To find the strain along [001] under uniaxial stress that gives TiTaO4 (Cmmm) a net spin moment per atom of 0.076 μB (within 0.005 μB), I ran SIESTA 5.4.2 with PBEsol at several settings. The calculations can only be done at -1.2, 0, +1.2 and +2.4 %, so those are the values to pick from.

I started at 0 %. That gave 0.048 μB. That is too low. One run doesn't tell which way to go, so I ran a second one at +1.2 %. It gave 0.078 μB.

This lies within the tolerance of the target. The search took two runs. Between the runs, an interpolation puts exactly 0.076 μB near +1.12 %.